**Minimum direct gap of SrSnO3 (I4/mcm) as a function of biaxial strain in the (100) plane: locating a target value**

The aim is to find the biaxial strain in the (100) plane at which the minimum direct gap of SrSnO3 (I4/mcm) reaches 2.62 eV, to within 0.04 eV. This is answered with rSCAN calculations in VASP. Structural relaxation was carried out separately, with r2SCAN, before the present calculations were run. The set of permitted settings is limited to -3, -1.5, 0, +1.5 and +3 %, and any run must use one of these.

The search begins at 0 %, where the value is 2.42 eV. The value is too low. With only one point there is no indication of direction, so a second run follows at -3 %, giving 2.81 eV. The last two points, joined by a straight line, meet the target at around -1.5 %. Taking the nearest available setting, -1.5 %, the result is 2.62 eV. This is within tolerance of the target, so the search ends here.